Calculations with PBE, carried out in SIESTA, are used to find the strain along [001] under uniaxial stress that brings the density of YZrHf2 (Pmm2) to 9.046 g/cm³, within 0.010 g/cm³. Runs exist for 0, +1.2, +2.4 and +3.6 % only.

A first calculation at +3.6 % returns 8.905 g/cm³. So far the result is too low, and stretching a crystal usually lowers its density. The search therefore moves to +1.2 %, which gives 9.016 g/cm³.

The last two runs, joined by a straight line, point to roughly +0.6 %. 0 % is the closest setting available and yields 9.072 g/cm³. No setting meets the target. Neighbouring settings 0 % and +1.2 % give results on either side of 9.046 g/cm³, both outside the tolerance. Of the two, 0 % comes closest with 9.072 g/cm³, and a linear interpolation places the target at about +0.6 %.